Screening crystals that contain lutetium by formation energy

I searched 10 crystals that contain lutetium for a formation energy of −2.529 eV/atom, allowing 0.100 eV/atom either way, calculating one candidate at a time with PBE in VASP.

The table below lists the mean nearest-neighbour distance of each candidate, taken from earlier calculations.

\begin{tabular}{lr}
\hline
candidate & mean nearest-neighbour distance (Å) \\
\hline
LuTaO4 (C2/c) & 1.968 \\
EuLu3Cd2Hg2 (P-4m2) & 3.191 \\
LaLuY2O6 (P3m1) & 2.305 \\
LuInSn (Imma) & 3.132 \\
Lu2YAl3O9 (Cmmm) & 1.983 \\
LuHf (WC type) & 3.249 \\
LuInO3 (P3m1) & 2.199 \\
LuTi5 (P6/mmm) & 2.773 \\
La4Lu2ScAlO12 (Cm) & 2.133 \\
LaLuH6 (R-3m) & 2.200 \\
\hline
\end{tabular}

In my earlier results for crystals that contain lutetium, those with a larger mean nearest-neighbour distance mostly also have a higher formation energy. I used this to guide the choice, but only within crystals that contain lutetium.

1. I calculated LaLuH6 first. The result was −0.524 eV/atom.
2. The value lies above the target, so I went on to LuTaO4, whose mean nearest-neighbour distance is smaller (1.968 Å). It gave −3.294 eV/atom.
3. Following a straight line through the last two results leads to a mean nearest-neighbour distance of about 2.032 Å. I ran Lu2YAl3O9, the nearest remaining candidate at 1.983 Å, and obtained −3.161 eV/atom.
4. The value lies below the target, so I went on to LuInO3, whose mean nearest-neighbour distance is larger (2.199 Å). It gave −2.509 eV/atom.

Since this result is within the tolerance, I stopped here. This is the crystal the search was for.